We have 12 crystals of three elements, and we want to find one with a minimum direct gap of 0.508 eV, within 0.100 eV. The minimum direct gap is calculated with LDA in VASP, one candidate at a time. Here are the candidates together with their volumes per atom, taken from earlier calculations.

| candidate | volume per atom (Å³) |
|---|---|
| Na4BrCl3 (Pmmm) | 20.3 |
| TiPtGe (half-Heusler) | 17.0 |
| ZrSi5C6 (P3m1) | 11.1 |
| Ge3Te2Se (P-3m1) | 23.8 |
| Mg6ZnS7 (I-4m2) | 21.4 |
| Al3SbP2 (Imm2) | 22.7 |
| Ag3SbS3 (R3c) | 20.4 |
| Al5InN6 (P4/mmm) | 9.0 |
| Zr3GeO8 (Pmm2) | 10.7 |
| Zn5Se2S3 (R3m) | 19.9 |
| Al3Ga2P5 (R3m) | 20.0 |
| Sr2NCl (R-3m) | 21.6 |

Let us use what is already known about crystals of three elements. For these crystals, earlier results show that a larger volume per atom mostly comes with a smaller minimum direct gap, and this helps us decide which candidate to try. We start with Na4BrCl3, whose minimum direct gap comes out as 3.336 eV. To bring the value down, a crystal with a larger volume per atom is needed. Ge3Te2Se, with a volume per atom of 23.8 Å³, gives 0.158 eV. From a straight line through the two most recent results, we aim for a volume per atom of about 23.4 Å³. The nearest candidate left is Al3SbP2, at 22.7 Å³, and the calculation gives 0.578 eV. This lies close enough to 0.508 eV, so the search ends with this crystal after three runs.